Selecting among crystals of four elements by shear modulus

The aim is to find, among 11 crystals of four elements, one whose shear modulus equals 102.60 GPa within 4.00 GPa. Candidates are calculated one at a time with PET-OMAD-S, using UPET 0.3.1.

Values of volume per atom for all candidates, known from earlier calculations, are collected in the table below.

| candidate | structure | volume per atom (Å³) |
|---|---|---|
| Mg4CuBi2Sb3 | Pm | 28.7 |
| AgAu2PdSn16 | P2 | 24.5 |
| Zr2VCN2 | I4mm | 11.1 |
| Ag2HgSiTe4 | I-42m | 30.8 |
| SnPb2Te2S | P-3m1 | 30.0 |
| PtIrSiGe | Pm | 15.1 |
| HfVMoC2 | R3m | 11.8 |
| Be3CdTe2Se2 | Pm | 22.2 |
| HfV2SiC4 | P3m1 | 11.9 |
| ScZrCo4Si4 | Cmmm | 13.2 |
| B4Sb2AsP | R3m | 15.1 |

Among crystals of four elements, a larger volume per atom mostly goes with a lower shear modulus, according to earlier results. The search uses this trend.

For PtIrSiGe, the first candidate, the shear modulus comes out as 74.52 GPa. This is below the target, so a crystal with a smaller volume per atom is next: HfVMoC2, with 11.8 Å³. It gives 103.41 GPa. This matches the target of 102.60 GPa, so the search ends with this crystal.